**Adjusting biaxial strain in the (001) plane to reach a chosen volume per atom in ScAlO3 (Pnma)**

This search looks for the biaxial strain in the (001) plane at which ScAlO3 (Pnma) reaches a volume per atom of 9.58 Å³, within 0.03 Å³. I ran the calculations with rigid-ion Morse in LAMMPS. Calculations can be carried out at -2.4, -1.2, 0, +1.2 and +2.4 % and at no other setting.

I began with a run at −1.2 %, which gave 9.35 Å³. At this point the result is too low. I know that stretching a crystal usually gives it more volume, so the next setting to try is +1.2 %. It gave 9.65 Å³. I chose 0 %, which lies between −1.2 % and +1.2 %, because the target falls between their results. It gave 9.49 Å³. I found no setting that gives 9.58 Å³ within the tolerance. The settings 0 % and +1.2 % are adjacent, and their results lie on either side of the target without reaching it. Of the two, +1.2 % comes closest with 9.65 Å³. Interpolating linearly, the target would be reached at about +0.7 %.